I want to find the pressure at which KI (rock salt) has an entropy at 298 K of 48.97 J/(K·mol of atoms), within 0.40 J/(K·mol of atoms). For this I use PBEsol in VASP 6.6.1. The runs I have available cover 0, 1, 2, 3 and 4 GPa and nothing in between.

At 0 GPa I obtain 53.43 J/(K·mol of atoms). My first run used a setting at one end of the range, and the value came out too high. That leaves settings on one side only, so I try 1 GPa next, which gives 50.78 J/(K·mol of atoms). A linear estimate based on the last two runs points to about 1.7 GPa. At 2 GPa, the nearest available setting, the result is 48.94 J/(K·mol of atoms). This is close enough to the target of 48.97 J/(K·mol of atoms), and the search ends after three runs.